Calculations with vdW-DF-cx in VASP 6.6.1 were run to find the biaxial strain in the (0001) plane that brings the density of BN (P6_3/mmc) to 2.383 g/cm³, within 0.007 g/cm³. Only the following settings are available for the runs: -1, 0, +1 and +2 %.

Starting at 0 %, the calculation yields 2.336 g/cm³. Because stretching a crystal usually lowers its density, a value that is too low calls for a move toward −1 %. The run there gives 2.387 g/cm³. The target of 2.383 g/cm³ is met within the tolerance, and no further runs are needed. For exactly 2.383 g/cm³, interpolation between the runs suggests a setting of about −0.92 %.